For a set of 10 crystals that contain phosphorus, the task is to find one with an effective electron mass of 0.180 mₑ, within 0.020 mₑ. Candidates are calculated one by one with optB88-vdW in CP2K. Values of minimum direct gap from earlier calculations are collected for all candidates in the following table.

```
candidate          minimum direct gap (eV)
B2PN (P-6m2)                         0.616
AlPS4 (I-4)                          2.407
AlB7P8 (Pmm2)                        0.663
Al4As3P (P-43m)                      1.613
Al3GaAs2P2 (P3m1)                    1.237
AlB3P2N2 (Pmm2)                      1.498
Na3P (ReO3 type)                     0.597
SrPbPI (R3m)                         1.601
Al6GaAs6P (R3m)                      1.324
SnPO3 (C2/m)                         1.943
```

Earlier results for crystals that contain phosphorus show that those with a larger minimum direct gap mostly have a larger effective electron mass. This was used to guide the choice of the next candidate.

We start with AlB3P2N2, which gives an effective electron mass of 0.555 mₑ.

The result is above the target, so we choose a crystal with a smaller minimum direct gap, namely Na3P (0.597 eV). It gives 0.182 mₑ.

This crystal meets the target within the tolerance, which ended the search after two runs.